The question is which of these 12 crystals that contain niobium has a density of states near the Fermi level of 0.248 states/eV per atom, within 0.020 states/eV per atom. The density of states near the Fermi level is calculated with LDA in Quantum ESPRESSO, one candidate at a time.

Earlier calculations already provide the volume per atom of all candidates:

```
candidate                 volume per atom (Å³)
Nb2N (P-31m)                            12.966
NbMoN2 (P-3m1)                          10.002
TiNbSe (P4/nmm)                         17.259
NbP (WC type)                           15.343
NbAlN2 (P-3m1)                           9.379
Nb3AlCu2 (P4/mmm)                       14.701
Nb2VN3 (P-6m2)                           9.756
TaNbVN3 (P3m1)                           9.755
Zr2TaNbN4 (P-6m2)                       10.840
KNbS3 (cubic perovskite)                21.723
Ti2Nb2CN3 (I4/mmm)                       9.905
NbAs (WC type)                          16.887
```

The choice follows a trend seen in earlier results for crystals that contain niobium: those with a larger volume per atom mostly have a higher density of states near the Fermi level as well. First up is Ti2Nb2CN3. Its density of states near the Fermi level comes out at 0.405 states/eV per atom. Too high. The next candidate is NbAlN2, whose volume per atom is smaller at 9.379 Å³, and it gives 0.252 states/eV per atom. After two runs, the target is met by NbAlN2 with 0.252 states/eV per atom.